The question here is at which share of Th replaced by Hf the density of ThPd3 (P6_3/mmc) reaches 12.21 g/cm³, within 0.03 g/cm³, and calculations with MACE-MPA-0 in MACE 0.3.16 are used to answer it. The search is confined to the settings 0, 25, 50, 75 and 100 %, since these are the only ones at which a run can be made.

Starting at 25 %, one obtains 12.36 g/cm³. The result exceeds the target. With only one run it is not yet known which way the setting should change, so a second run follows at 75 %, and it yields 12.61 g/cm³. Since the last change took the result further from the target, the next setting, 0 %, lies on the opposite side. It yields 12.23 g/cm³. This meets the target 12.21 g/cm³ within the tolerance, which concludes the search after three runs.